## Searching over strain along [110] under uniaxial stress for a target minimum direct gap in Sr2HfSnO6 (I4/m)

Our question: at what strain along [110] under uniaxial stress does the minimum direct gap of Sr2HfSnO6 (I4/m) reach 3.93 eV, within 0.01 eV? We answer it with PBE calculations in VASP. Our choice is limited to -3, -2, -1 and 0 %. Any other setting is outside what we can compute.

We begin with a run at −2 %. It returns 3.98 eV. We are too high, and one point says nothing about the slope. Next we run at −1 %, and get 3.93 eV. The result lies within the tolerance. The search is over after two runs.